# Biaxial strain in the (001) plane as a control on the density of Ti2Pd (I4/mmm)

The aim here is to find the biaxial strain in the (001) plane at which Ti2Pd (I4/mmm) attains a density of 6.835 g/cm³, to within 0.006 g/cm³. The density is computed with revPBE in VASP 6.6.1. It should be kept in mind that the calculations were restricted to -1.5, -0.75, 0, +0.75 and +1.5 %.

At 0 %, the initial run returns 6.786 g/cm³. The current value is too low, and the physics offers a clear guide here: stretching a crystal usually lowers its density. Following this, the search turns to -0.75 %, where the value is 6.816 g/cm³. Fitting a straight line to the last two results gives an estimate of about -1.22 %. The nearest available choice is -1.5 %, where the calculation returns 6.837 g/cm³. With the result now inside the tolerance, the search ends. It required three runs in all.